Using PBEsol in Quantum ESPRESSO, the pressure was adjusted from run to run to bring the lattice parameter a of CsPbBr3 (cubic perovskite) to 5.59 Å, within 0.01 Å. The available settings are limited to 0, 1.5, 3 and 4.5 GPa.

Starting at 0 GPa, the value obtained is 5.86 Å. It is known that pressure usually shortens the lattice parameters. As the value at this point was too high, 1.5 GPa was chosen next and returned 5.75 Å. From a linear estimate the target should lie at roughly 3.7 GPa. The run is made at 3 GPa, the closest available setting, and returns 5.65 Å. A straight line through the last two runs reaches the target at about 3.9 GPa. The nearest available setting is 4.5 GPa, which gives 5.58 Å. The result at 4.5 GPa, 5.58 Å, is within tolerance. In total, four runs were needed.